### The shortest interatomic distance across crystals that contain rubidium: finding a match

Here the question is which crystal among 12 crystals that contain rubidium reaches a shortest interatomic distance of 2.21 Å, within 0.07 Å. We calculate the shortest interatomic distance candidate by candidate with PBEsol in the unnamed plane-wave code. For each candidate we already know the mean atomic mass, as listed below.

```
candidate          structure  mean atomic mass (u)
Rb3Bi                 P6/mmm                   116
Rb3P                   Fm-3m                    72
RbCaH3      cubic perovskite                    26
Rb2LiTlBr6             Fm-3m                    86
RbVN2                  I-42d                    41
RbBr               rock salt                    83
RbOH                  P2_1/m                    34
Rb2InAgCl6             Fm-3m                    61
RbGeBr3               P2_1/m                    80
RbLiZnS2               I-4m2                    44
RbH                rock salt                    43
Rb3As                 P6/mmm                    83
```

We can guide the search with a trend seen in earlier results for crystals that contain rubidium: where the mean atomic mass is higher, the shortest interatomic distance is mostly larger as well. The calculation for RbGeBr3, our first candidate, yields 2.48 Å. Too high. A crystal with a lower mean atomic mass should bring us closer, so we try Rb3P with 72 u, which gives 3.56 Å. Contrary to the rule of thumb, Rb3P takes us further from the target. Clearly the mean atomic mass does not decide everything, and the search goes on. Because the value is above the target, we look for a lower mean atomic mass and take RbCaH3 (26 u). Its result is 2.24 Å. The search among the crystals is complete, since this one meets the target of 2.21 Å.